The target is a minimum direct gap of 3.154 eV, within 0.200 eV. There are 11 crystals of two elements to choose from. Each is calculated in turn with HSEsol in VASP 6.6.1. The crystal structures were relaxed beforehand with another method, PBEsol. The table below gives the mean atomic mass of each candidate, which is already known.

| candidate | structure | mean atomic mass (u) |
|---|---|---|
| ZnTe | wurtzite | 96 |
| AlP | wurtzite | 29 |
| HfO2 | fluorite | 70 |
| ZrO2 | fluorite | 41 |
| InSb | zinc blende | 118 |
| ZnSe | wurtzite | 72 |
| RuAs2 | Pnnm | 84 |
| OsSb2 | Pnnm | 145 |
| SiO2 | I4_1/amd | 20 |
| ZnS | wurtzite | 49 |
| MgTe | P6_3mc | 76 |

We choose candidates using a trend in earlier results for crystals of two elements. In these, the minimum direct gap is mostly smaller when the mean atomic mass is higher.

For ZnTe, the first candidate, the calculated minimum direct gap is 2.165 eV. Too low. A crystal with a lower mean atomic mass is next. RuAs2 has 84 u and gives 1.404 eV. The result for RuAs2 went the wrong way. The mean atomic mass is clearly not the only factor. The search goes on. Since the value is too low, we move to a lower mean atomic mass. The candidate is ZnS (49 u), which gives 3.393 eV. The result is above the target. The next choice is HfO2, with a higher mean atomic mass of 70 u. It gives 5.366 eV. Against the rule of thumb, HfO2 gives a value further from the target. The mean atomic mass does not tell the whole story. We continue. Since the value is too high, we move to a higher mean atomic mass. The candidate is MgTe (76 u), which gives 3.148 eV. This crystal is the one we looked for. The search ends here.